At which biaxial strain in the (0001) plane does the effective hole mass of LiTi2BiO6 (R3) come to 1.920 mₑ, within 0.010 mₑ? This is determined by calculations with PBEsol in VASP. The search is confined to -1.5, 0, +1.5 and +3 %, since runs are possible at these settings only.

Starting at -1.5 %, the result is 1.895 mₑ. With 0 %, the next run gives 1.952 mₑ. This follows from the first run, which used the outermost setting and returned a value that was too low, so only one side of the range was left to search. Outcome: no setting found. The results for the neighbouring settings -1.5 % and 0 % enclose the target, 1.920 mₑ, but each lies outside the tolerance. Of the two, -1.5 % comes closest with 1.895 mₑ, and interpolating linearly gives the target at roughly -0.8 %.